Biaxial strain in the (0001) plane required for a target mean nearest-neighbour distance in Zn3HgS4 (P3m1)

Calculations with PBE in VASP were used to find the biaxial strain in the (0001) plane at which the mean nearest-neighbour distance of Zn3HgS4 (P3m1) came to 2.3776 Å, to within 0.0007 Å. Runs were available for -1.5, -0.75, 0, +0.75 and +1.5 %, and only for these.

Starting at 0 %, the calculation returned 2.3812 Å. The result up to this point was too high, and stretching a crystal usually moves its atoms apart. The search accordingly moved to -1.5 %, where the value was 2.3731 Å. The straight line through the last two points crossed the target at about -0.67 %. At -0.75 %, the nearest setting, the result was 2.3776 Å. The search ended here, since the result was within the tolerance.

All runs are collected in the table below, in the sequence in which they were performed.

\begin{tabular}{lr}
\hline
strain (\%) & mean nearest-neighbour distance (Å) \\
\hline
0 & 2.3812 \\
-1.5 & 2.3731 \\
-0.75 & 2.3776 \\
\hline
\end{tabular}